## Biaxial strain in the (110) plane as a control on the in-plane stress of LaRu2Ge2 (I4/mmm)

At which biaxial strain in the (110) plane would the in-plane stress of LaRu2Ge2 (I4/mmm) come to -2.854 GPa, within 0.500 GPa? We answered this with MACE-MPA-0 runs in MACE. Only the settings -2, -1, +1 and +2 % were accessible to the calculations.

We started at +1 %, which gave 2.337 GPa. The result so far was too high. It is known that more stretching needs more tensile stress, so -2 % was chosen next and gave -5.292 GPa. A linear estimate from the last two runs put the target near -1.0 %, so we ran at -1 %, the closest setting available. It gave -2.524 GPa. The value was within the tolerance, which ended the search.